# Searching crystals of two elements for a target maximum zone-centre phonon frequency without LO shift

Among 9 crystals of two elements, we seek one whose maximum zone-centre phonon frequency without LO shift equals 227.1 cm⁻¹ within 8.0 cm⁻¹. The maximum zone-centre phonon frequency without LO shift is computed with optB86b-vdW in VASP, for a single candidate per run. The table below lists the volume per atom of each candidate, known from earlier calculations.

```
candidate     structure  volume per atom (Å³)
GaGe        zinc blende                23.638
PbO              P4/nmm                20.168
Mg3Bi2            P-3m1                28.136
Pt2Si      antifluorite                15.595
MoC           rock salt                10.344
In2Sn      antifluorite                30.979
CdS            wurtzite                25.444
FeCo          CsCl type                11.150
ScB2             P6/mmm                 9.978
```

Among crystals of two elements, a larger volume per atom mostly goes with a lower maximum zone-centre phonon frequency without LO shift, as earlier results show. We use this to choose which candidate to calculate.

The first calculation, for ScB2, gives 747.1 cm⁻¹. Too high. The next candidate should have a larger volume per atom, so we take In2Sn, whose volume per atom is 30.979 Å³. Result: 103.0 cm⁻¹. The last two results, on a straight line, point to a volume per atom of roughly 26.933 Å³. Among those left, Mg3Bi2 is closest (28.136 Å³). Result: 230.5 cm⁻¹. The search is complete: this is the crystal we were after, found after three runs.